**Tuning the volume per atom of NbSi2 (P6_422) by strain along [1-100] under uniaxial stress**

The question was at which strain along [1-100] under uniaxial stress the volume per atom of NbSi2 (P6_422) reaches 14.66 Å³, within 0.02 Å³. We answered it with PET-OMat-S calculations in UPET. Calculations could be set up at -1.5, 0, +1.5 and +3 % and at no other settings.

A first run was made at 0 % and gave 14.81 Å³.

Because stretching a crystal usually gives it more volume and the last result was too high, the next setting followed directly: -1.5 %. Its run gave 14.67 Å³. This was within the tolerance, so the search ended after two runs.